We search 11 films that contain lithium for an electron affinity of 1.37 eV, within 0.10 eV, running HSE06 in VASP 6.6.1 on a single candidate at each step. Before these calculations, we relax all crystal structures with PBE.

The following table lists the band gap for each candidate, taken from earlier calculations.

| candidate | crystal structure | film | band gap (eV) |
|---|---|---|---|
| Li4BrCl3(11-20) | R-3m | 9.3 Å | 5.7 |
| Li3LaSbP(11-20) | P3m1 | 8.9 Å | 1.3 |
| LiCuH2(110) | I-42d | 9.0 Å | 2.8 |
| Li2Ga2Se3S(11-20) | – | 8 Å, S at the surface | 2.4 |
| LiAlO2(11-20) | R-3m | 12.7 Å | 5.1 |
| LiCl(10-10) | wurtzite | 13.6 Å | 7.1 |
| Li3PSe4(100) | I-42m | 6.0 Å | 2.9 |
| LiGaSe2(11-20) | – | 8 Å, Se at the surface | 2.3 |
| Li2PdH4(101) | I4/mmm | 3.7 Å | 3.5 |
| LiP5(100) | Pna2_1 | 10.5 Å | 1.3 |
| Li4SeS(11-20) | R-3m | 8.3 Å | 4.2 |

The choice follows a trend in earlier results for films that contain lithium: where the band gap is larger, the electron affinity is mostly smaller. For the first candidate, Li4BrCl3(11-20), the calculation yields an electron affinity of 1.51 eV. To bring the result down toward the target, we choose a larger band gap: LiCl(10-10) with 7.1 eV, giving 1.43 eV. That identifies the crystal in question, which ends the search after two runs.